**Picking a crystal from crystals of space group P-6m2 to match a set density**

Question: which of these 12 crystals of space group P-6m2 reaches a density of 4.236 g/cm³, within 0.400 g/cm³? I answer it by calculating candidates one by one with PBEsol in the unnamed code.

For every candidate the mean atomic mass is known beforehand:

```
candidate	mean atomic mass (u)
Mg2ZnO3	27.0
ZrTiGe2	71.1
Ni2Pd2SiGe	71.8
IrRu5	116.3
Au3Pt	196.5
In2CdGeO6	51.1
InCuAu2	143.1
In2CuSnO6	50.8
K3Na3Bi2	75.5
TiMo3N4	49.0
Fe3Ge2	62.6
AlGaIn2O6	42.2
```

I choose using a trend from earlier results for crystals of space group P-6m2: where the mean atomic mass is higher, the density is mostly higher as well.

For Ni2Pd2SiGe, my first candidate, I obtain 9.305 g/cm³. To bring the value down I need a lower mean atomic mass, so I calculate Mg2ZnO3 (27.0 u) and find 4.026 g/cm³. This is the crystal I was looking for, found after two runs.